One at a time, 9 crystals that contain carbon are calculated with RPBE in SIESTA until one shows a minimum direct gap of 3.077 eV, within 0.100 eV. Prior to the calculations, PBEsol was used to relax the crystal structures. For every candidate the mean atomic mass is already known, as listed below.

| candidate | mean atomic mass (u) |
|---|---|
| HfSiC2 (P3m1) | 58 |
| ZnCO3 (R-3c) | 25 |
| Ge3CO8 (C2) | 30 |
| Li4PC2N3 (Amm2) | 12 |
| SiC (P3m1) | 20 |
| Si4SnC5 (P3m1) | 29 |
| ZrSiC2 (P3m1) | 36 |
| SiC (R3m) | 20 |
| Si4PbC5 (P3m1) | 38 |

Since earlier results for crystals that contain carbon show a higher mean atomic mass mostly going with a smaller minimum direct gap, the candidates are chosen accordingly.

1. To begin with, Si4PbC5 is calculated and yields 1.413 eV.
2. With the result below the target, SiC (R3m) is chosen for its lower mean atomic mass of 20 u. It gives 3.007 eV.

The crystal thus meets the target within the tolerance, and the search ended.